**Adjusting the biaxial strain in the (100) plane to reach a required volume per atom of Ta5WN3 (Cm)**

The aim is to find the biaxial strain in the (100) plane that brings the volume per atom of Ta5WN3 (Cm) to 12.86 Å³, with a tolerance of 0.02 Å³. Runs were done with PBE in SIESTA 5.4.2. Only a fixed set of settings can be used for the runs, namely -3, -2, -1 and 0 %.

A first calculation was made at 0 %, giving 13.31 Å³.
The value so far is too high. Since stretching a crystal usually gives it more volume, the next run uses −2 %, which gives 13.00 Å³.
From a straight line through the two most recent results, the target should be met near −2.9 %. The run was made at −3 %, the nearest possible setting, giving 12.85 Å³.
With this, the tolerance is satisfied and the search was stopped.